Which of 11 crystals that contain barium comes to a formation energy of −1.663 eV/atom, within 0.070 eV/atom, is found by calculating the candidates one after another with PBE in CP2K 2026.2.

The starting point is the volume per atom of each candidate, which earlier calculations have already supplied:

\begin{tabular}{lr}
\hline
candidate & volume per atom (Å³) \\
\hline
BaSi2 (P6/mmm) & 25.4 \\
BaSrCuTeO2 (P4/mmm) & 21.8 \\
Ba2PbO4 (I4/mmm) & 18.9 \\
Ba2CaReS6 (I4/m) & 25.3 \\
BaPbAsI (Pmm2) & 51.6 \\
Ba3Ge2B6O16 (P-1) & 12.5 \\
Ba2SbI (P4/mmm) & 46.0 \\
BaTiTe2H2 (Pmm2) & 20.5 \\
BaNaHfBiO6 (F-43m) & 14.8 \\
Ba4Zn2Bi3Sb (Cm) & 39.1 \\
BaSr3Pb4 (Cm) & 39.4 \\
\hline
\end{tabular}

Among crystals that contain barium, a larger volume per atom has mostly gone together with a higher formation energy in earlier results, and the search makes use of this.

First in line is Ba2CaReS6, with a result of −1.297 eV/atom. To bring the value down toward the target, we take Ba2PbO4, with a smaller volume per atom of 18.9 Å³. Its result is −1.978 eV/atom. A straight line through the last two results puts the target at a volume per atom of about 21.9 Å³. Of the candidates left, BaSrCuTeO2 comes nearest (21.8 Å³), and it gives −1.700 eV/atom. The target of −1.663 eV/atom has now been reached closely enough, and this crystal ends the search after three runs.